The question was which of 14 crystals that contain bismuth had a formation energy of -0.45 eV/atom, within 0.03 eV/atom. The formation energy was calculated with LDA in CP2K, one candidate at a time. Values of the volume per atom, known for each candidate from earlier work, are given in the table below.

| candidate | volume per atom (Å³) |
|---|---|
| Sc6InBiN8 (C2/m) | 11.72 |
| Al3BiSbAs (P3m1) | 27.05 |
| TlBiS2 (P6_3/mmc) | 25.46 |
| BiSe (P-3m1) | 28.28 |
| AlBiS3 (P3m1) | 22.97 |
| Bi5SbTe6 (P3m1) | 32.79 |
| Ga4In4BiSb3As4 (R3m) | 28.07 |
| AlBiSb2Te6 (R3m) | 30.35 |
| Ga2InBiN2 (P3m1) | 17.95 |
| BiPTe2S (R3m) | 25.99 |
| Bi2Sb2Te2SeS3 (Pm) | 26.81 |
| BiAsTe3 (C2/m) | 30.56 |
| GaBiTeSe2 (P3m1) | 25.59 |
| SnBi2Te2Se2 (R3m) | 29.45 |

In choosing among the candidates, use was made of earlier results for crystals that contain bismuth: those with a larger volume per atom had mostly shown a higher formation energy.

A first calculation, for SnBi2Te2Se2, gave a formation energy of -0.26 eV/atom.

This was too high, so a crystal with a smaller volume per atom was taken next: Bi2Sb2Te2SeS3, whose volume per atom was 26.81 Å³. It gave -0.22 eV/atom.

With Bi2Sb2Te2SeS3, the search moved away from the target, contrary to the rule of thumb. The volume per atom clearly did not account for everything, and the search continued. Since the result was too high, the search moved to AlBiS3, a crystal with a smaller volume per atom of 22.97 Å³. Its value was -0.71 eV/atom.

A straight line through the last two results put the target at a volume per atom of about 25.01 Å³. Of the candidates left, TlBiS2 came nearest, at 25.46 Å³, and it gave -0.46 eV/atom.

This result met the target of -0.45 eV/atom within the tolerance, so the crystal sought had been identified after four runs.